The task is to find, among 10 point defects in crystals that contain indium, one with a substitution energy of 1.6 eV (within 0.1 eV). Candidates are calculated one by one using r2SCAN in VASP 6.6.1.

For reference, the table below gives the distance to the site's neighbours of the candidates, taken from earlier calculations.

```
candidate    crystal structure                      defect  mean distance to neighbours (Å)
Al2In4SbAs5                 Cm  Ge-doped, cell of 24 atoms                           2.5953
AlIn2Sb2As                P3m1  Cd-doped, cell of 24 atoms                           2.7536
InF3                      R-3c  Pb-doped, cell of 32 atoms                           2.2313
AlIn5N6                   P3m1   C-doped, cell of 36 atoms                           2.1583
Al3InSb3As                 R3m  Cd-doped, cell of 32 atoms                           2.7564
InCuSe2                  I-42d  Hf-doped, cell of 32 atoms                           2.5445
Ga4InN5                    I-4   P-doped, cell of 30 atoms                           2.2422
InAlN2                    P3m1  Sn-doped, cell of 36 atoms                           2.0760
In3SbAs2                  P3m1  Sn-doped, cell of 24 atoms                           2.7830
AlInB2P4                  Amm2  Sn-doped, cell of 32 atoms                           2.4752
```

Earlier results for point defects in crystals that contain indium show that those with a larger distance to the site's neighbours mostly have a lower substitution energy. We use this to choose the next candidate. The search opens with Cd-doped AlIn2Sb2As, whose substitution energy is 0.2 eV. Since the result is too low, we turn to Sn-doped AlInB2P4, which has a smaller distance to the site's neighbours (2.4752 Å). It gives 2.5 eV. Drawing a straight line through the last two results, the target should lie near a distance to the site's neighbours of 2.5841 Å. The closest remaining candidate is Ge-doped Al2In4SbAs5 (2.5953 Å), which gave 1.7 eV. That fits the target of 1.6 eV. The crystal is found after three runs.